# Selection from crystals of space group P4/nmm by elastic constant C11

Among 14 crystals of space group P4/nmm, one with an elastic constant C11 of 96.07 GPa, within 10.00 GPa, was to be found. Candidates were calculated one at a time with PET-OMAD-S in UPET. Earlier calculations have already provided the mean nearest-neighbour distance of every candidate. These values are listed here:

\begin{tabular}{lr}
\hline
candidate & mean nearest-neighbour distance (Å) \\
\hline
V2Pd & 2.5553 \\
PdWGe & 2.5517 \\
AgMo & 2.6635 \\
WO3 & 1.8337 \\
KLiSe & 2.8493 \\
HfTaSi & 2.7059 \\
KLiTe & 3.0559 \\
TiMo2N & 2.1939 \\
KLiS & 2.7263 \\
AlWN & 2.3155 \\
NaGaSi & 2.7529 \\
Cu2Sb & 2.5658 \\
CsLiTe & 3.1535 \\
LaAgSb2 & 3.0245 \\
\hline
\end{tabular}

The candidates were chosen with the help of earlier results for crystals of space group P4/nmm, in which a larger mean nearest-neighbour distance mostly goes together with a lower elastic constant C11. First, KLiS was calculated, with a result of 55.12 GPa. To bring the result up, AgMo was taken next, as its mean nearest-neighbour distance of 2.6635 Å is smaller. It gave 237.91 GPa. The result exceeded the target, and HfTaSi, whose mean nearest-neighbour distance was 2.7059 Å, was chosen for its larger mean nearest-neighbour distance. It gave 184.56 GPa. No crystal meeting the criteria was identified in three runs. A mean nearest-neighbour distance in the range 2.7059 Å to 2.7263 Å is indicated by the results and by the rule used for the search, but no candidate that has not yet been tried lies in that range. The best result, 55.12 GPa, was obtained for KLiS.